Finding the isotropic strain that gives Ir (fcc) a chosen volume per atom

The task is to find the isotropic strain at which Ir (fcc) has a volume per atom of 14.84 Å³, give or take 0.07 Å³. We use r2SCAN in the unnamed code and try one setting after another. Only 0, +0.5, +1, +1.5, +2, +2.5 and +3 % are available as settings for the runs, and any answer must be chosen from among them.

A first run at 0 % gives us 14.21 Å³. With a value that is too low, we can use what physics tells us to pick the next setting. In this case a stretched lattice has more volume per atom, which points toward +0.5 %, and that setting gives 14.43 Å³.

The last two runs define a straight line that crosses the target at around +1.43 %. At +1.5 %, the closest setting to that, the result is 14.86 Å³. The result lies within the tolerance, which means the search is finished. Reaching 14.84 Å³ took three runs.